# Search over biaxial strain in the (001) plane for a chosen minimum direct gap of Ga2AsP (P-4m2)

This search determined the biaxial strain in the (001) plane at which the minimum direct gap of Ga2AsP (P-4m2) equalled 0.537 eV within 0.020 eV, using PBE in Quantum ESPRESSO. Calculations could be carried out only at 0, +1, +2 and +3 %.

The first run, at 0 %, gave 0.796 eV. The value from the first run was too high, and that run had already used a setting at the limit of the range. This left settings on one side only. The run with +2 % gave 0.527 eV. This lay within the tolerance, and no further settings were tried. Interpolated between the runs, 0.537 eV itself would have been obtained at about +1.93 %.